To find an elastic constant C11 of 344 GPa within 10 GPa among 11 crystals that contain aluminium, candidates are calculated one at a time with PET-OMAD-S+D3(BJ) in UPET. The mean nearest-neighbour distance of each candidate, known from earlier calculations, is listed below.

```json
[
  {"candidate": "AlGaIn4P6 (P3m1)", "mean nearest-neighbour distance (Å)": 2.431},
  {"candidate": "AlGeP (P3m1)", "mean nearest-neighbour distance (Å)": 2.352},
  {"candidate": "YAl4N5 (I4/m)", "mean nearest-neighbour distance (Å)": 1.971},
  {"candidate": "AlGa5As4P2 (R3)", "mean nearest-neighbour distance (Å)": 2.373},
  {"candidate": "Al7Sb2As5 (R3m)", "mean nearest-neighbour distance (Å)": 2.468},
  {"candidate": "AlB3P4 (P-4m2)", "mean nearest-neighbour distance (Å)": 2.009},
  {"candidate": "Ga3AlN4 (P3m1)", "mean nearest-neighbour distance (Å)": 1.914},
  {"candidate": "Al5SbAs2P2 (I-4m2)", "mean nearest-neighbour distance (Å)": 2.419},
  {"candidate": "Y2Sc2AlN5 (R3m)", "mean nearest-neighbour distance (Å)": 2.241},
  {"candidate": "AlGa3P4 (P-4m2)", "mean nearest-neighbour distance (Å)": 2.336},
  {"candidate": "Al2SbAs (P-4m2)", "mean nearest-neighbour distance (Å)": 2.505}
]
```

For crystals that contain aluminium, earlier results indicate that the elastic constant C11 is mostly lower where the mean nearest-neighbour distance is larger. This guides the choice.

The search begins with AlGa5As4P2, with an elastic constant C11 of 133 GPa.

The value falls short of the target, so AlB3P4, with a smaller mean nearest-neighbour distance of 2.009 Å, comes next and gives 258 GPa.

Since the result is too low, we turn to a smaller mean nearest-neighbour distance and take Ga3AlN4 (1.914 Å). It gives 345 GPa.

The target is met by Ga3AlN4, at 345 GPa, after three runs.